The biaxial strain in the (100) plane at which GaInCuAgSe4 (I-4) has a volume per atom of 25.148 Å³ (tolerance 0.020 Å³) is determined from a series of HSE06 calculations with VASP. Calculations are available only at 0, +1, +2 and +3 %.

Starting at 0 %, the value obtained is 24.990 Å³. The result is too low. The next setting, +1 %, was taken on the side indicated by the fact that stretching a crystal usually gives it more volume. It gave 25.143 Å³. This satisfies the tolerance for the target value 25.148 Å³, and the search ends after two runs.